Among 12 crystals that contain germanium, which one has a density of 7.882 g/cm³, within 0.200 g/cm³? To answer this, we calculate the density with PET-OMat-S in UPET, one candidate after another.

Each candidate is listed with its mean atomic mass, which is known beforehand.

```
candidate	mean atomic mass (u)
Ge3SeS2 (P2/m)	60.16
Sc2GeTe2Se2 (C2)	82.24
SrTi2GeO6 (P4/mmm)	35.20
Ga2Si3Ge (F222)	49.39
Lu2GeTe (I-42d)	137.54
Pt6SiGe3 (C2/m)	141.65
Ti2TaNiPd2Ge3 (Amm2)	85.12
MoGeSnC (Pmm2)	74.83
Ti2Pt2SiGe (R3m)	97.77
Pd8Si5Ge3 (Cm)	75.60
MgGeN2 (P-6m2)	31.24
Au2Ge2S5 (P-3m1)	77.72
```

Earlier results suggest a rule that holds for crystals that contain germanium. Where the mean atomic mass is higher, the density is mostly higher as well. We follow this rule in choosing candidates.

The starting candidate is SrTi2GeO6. The value obtained is 4.867 g/cm³. The value is too low. A higher mean atomic mass is called for, so MoGeSnC comes next (74.83 u). The result is 6.415 g/cm³. The result lies below the target. We therefore turn to a crystal with a higher mean atomic mass: Ti2Pt2SiGe, at 97.77 u. Its value is 9.285 g/cm³. Drawing a straight line through the last two points, we expect the target at a mean atomic mass of roughly 86.56 u. We take Ti2TaNiPd2Ge3 (85.12 u), the nearest remaining. The result is 9.231 g/cm³. This is too high. The next candidate should have a lower mean atomic mass. We take Pd8Si5Ge3, with a mean atomic mass of 75.60 u. It gives 8.012 g/cm³. With this result the target is met. The search ends here.